At what biaxial strain in the (001) plane does the in-plane stress of P3N5 (Imm2) reach 9.804 GPa within 1.000 GPa? Runs with PBEsol in VASP 6.6.1 settle this. Calculations are available only at -2.4, -1.2, +1.2 and +2.4 %, so the answer must be chosen from these settings.

In the first run, at +1.2 %, the value obtained is 6.410 GPa. The value so far is too low. Since more stretching needs more tensile stress, the next run uses +2.4 %, which gives 12.206 GPa. The search ends without a match. Neighbouring settings +1.2 % and +2.4 % give results on either side of 9.804 GPa, neither within the tolerance. Of the two, +2.4 % comes closest with 12.206 GPa. Interpolating linearly between them gives about +1.9 % for the target.